This search looks among 8 crystals that contain selenium for an effective hole mass of 1.31 mₑ, within 0.01 mₑ, calculating one candidate at a time with GFN1-xTB in tblite. Structures used here come from an earlier relaxation with PBE+D3(BJ).

From earlier calculations, the minimum direct gap is known for every candidate:

| candidate | minimum direct gap (eV) |
|---|---|
| Mo2SeS3 (C2/m) | 1.734 |
| W4SeS7 (Cm) | 1.961 |
| W4Se7S (Cm) | 1.584 |
| WMo2Se2S4 (Cm) | 1.904 |
| Mo4Se3S5 (Pm) | 1.509 |
| W2MoSeS5 (Cm) | 2.102 |
| W3MoSe8 (Imm2) | 1.511 |
| WMoSe3S (Pmn2_1) | 0.908 |

Guiding the choice here is a trend from earlier results for crystals that contain selenium, in which a larger minimum direct gap mostly comes with a smaller effective hole mass. The search begins with Mo4Se3S5, which gives 1.71 mₑ. W2MoSeS5 follows, as its minimum direct gap of 2.102 eV is larger and the last result was too high. The result is 1.07 mₑ. Drawing a straight line through the last two results points to a minimum direct gap of about 1.880 eV. WMo2Se2S4, with 1.904 eV, is nearest among those left and gives 1.26 mₑ. Mo2SeS3 follows, as its minimum direct gap of 1.734 eV is smaller and the last result was too low. The result is 1.31 mₑ. After four runs, the search ends with Mo2SeS3, whose result of 1.31 mₑ meets the target of 1.31 mₑ.